Control of the mean nearest-neighbour distance of TaCo2Ir (P4/mmm) by the shear strain between [110] and [001]

The task is to find the shear strain between [110] and [001] at which TaCo2Ir (P4/mmm) has a mean nearest-neighbour distance of 2.5894 Å, within 0.0020 Å, using PBEsol in VASP. Calculations are available only at the following settings: 0, +1.12, +2.25 and +3.38 %.

Starting at 0 %, the value comes out as 2.6112 Å.
Because the first setting lay at the limit of the range and the value came out too high, only one side is left to search. The run at +1.12 % gives 2.6009 Å.
A straight line through the two latest runs gives about +2.4 %. Rounded to the nearest setting, +2.25 %, the run yields 2.5905 Å.
With this value inside the tolerance, the search is complete after three runs.

All runs, in the order performed, are collected in the table below.

| strain (%) | mean nearest-neighbour distance (Å) |
|---|---|
| 0 | 2.6112 |
| 1.12 | 2.6009 |
| 2.25 | 2.5905 |